Finding the biaxial strain in the (001) plane at which Al5InSb6 (Pm) reaches a given strain normal to the plane

The target is a strain normal to the plane of −0.549 % for Al5InSb6 (Pm), within 0.050 %, and the setting to find is the biaxial strain in the (001) plane. The runs used PET-OMAD-S in UPET. We can only run the calculations at -1, -0.5, +0.5 and +1 %.

At +0.5 %, the first run gives −0.274 %.

The value so far is too high. Since a crystal that is stretched in a plane usually gets thinner across it, the next run was +1 %, which gave −0.533 %.

This lies within the tolerance of the target, which ends the search.